Using PBEsol in Quantum ESPRESSO 7.5, we search for the pressure at which the volume per atom of YNiSb (half-Heusler) equals 19.77 Å³, give or take 0.04 Å³. Since calculations could be done at 0, 1.5, 3 and 4.5 GPa only, the question must be answered among these values.

The first run, at 0 GPa, gives 20.57 Å³.

The value so far is too high. Since pressure lowers the volume per atom, the next setting to try is 3 GPa, which gives 20.00 Å³.

A straight line through the last two runs reaches the target at about 4.2 GPa. The nearest available setting is 4.5 GPa, which gives 19.75 Å³.

Since this is within the tolerance of the target value, the search is complete after three runs.